Search among 11 crystals of space group C2/m that contain oxygen for a band gap of 3.26 eV, within 0.20 eV. Each band gap is calculated separately, with HSE06 in the unnamed plane-wave code. The geometries come from an earlier relaxation with r2SCAN. Candidates and their known mean atomic mass:

```
candidate   mean atomic mass (u)
Y2InCu3O6                  48.27
Ba6NO3F2                   77.00
ScAl2Ag3O6                 43.21
Sb4PIO4                    70.89
In4PIO4                    68.11
LaY2Cu3O6                  50.28
Y2ScAg3O6                  53.53
CrPb2O5                    68.30
SiSn3O8                    42.68
ZrTiO4                     33.85
Mg2Nb2O7                   31.49
```

In crystals of space group C2/m that contain oxygen, the band gap is mostly smaller where the mean atomic mass is higher. Earlier results show this, and we use it to choose.

The search begins with In4PIO4, whose band gap is 0.00 eV.

The last result is too low. So a crystal with a lower mean atomic mass is next: SiSn3O8, with 42.68 u. It gives 3.25 eV.

This is the crystal that was sought.